We need the pressure that brings the volume per atom of Si3Sn4C9 (P3m1) to 12.60 Å³, within 0.04 Å³. Runs are made with rVV10 in the unnamed plane-wave code. The run grid is fixed at 0, 2, 4, 6 and 8 GPa. Points between these settings cannot be run.

At 4 GPa, the first calculation gives 12.72 Å³.

The value so far is too high. Since pressure lowers the volume per atom, the next setting is 6 GPa. It gives 12.50 Å³.

The search ends without a match. 4 GPa and 6 GPa are neighbours, and their results bracket 12.60 Å³. Both miss the tolerance. The closest is 6 GPa at 12.50 Å³. Linear interpolation puts the target near 5.1 GPa.